The aim is to find the share of P replaced by As that brings the volume per atom of AlIn4SbP4 (I-4) to 27.49 Å³, to within 0.10 Å³. Calculations use PET-OMAD-S in UPET 0.3.1. We can run at 0, 25, 50, 75 and 100 % only.

We start at 100 % and obtain 28.15 Å³. Starting from an extreme setting left just one direction open once the first value proved too high. Next in line is 50 %, which yields 26.90 Å³. A straight line through the last two runs reaches the target at about 74 %. The nearest available setting is 75 %, which gives 27.51 Å³. That is close enough to the target of 27.49 Å³, and the search stops here.